# Search over biaxial strain in the (001) plane for a wanted density of Al2AsP (P-4m2)

For Al2AsP (P-4m2), the biaxial strain in the (001) plane was sought at which the density equals 3.02 g/cm³, within 0.01 g/cm³. The answer was obtained from PET-MAD-S 1.6 calculations in UPET. The settings at which runs are possible are limited to 0, +1.5, +3 and +4.5 %.

The first run, at 0 %, gave 3.06 g/cm³.

The run so far gave a value that is too high, and stretching a crystal usually lowers its density. This points towards +1.5 %, which was run next and gave 3.01 g/cm³. This agrees with the target of 3.02 g/cm³ within the tolerance. In total, two runs were made.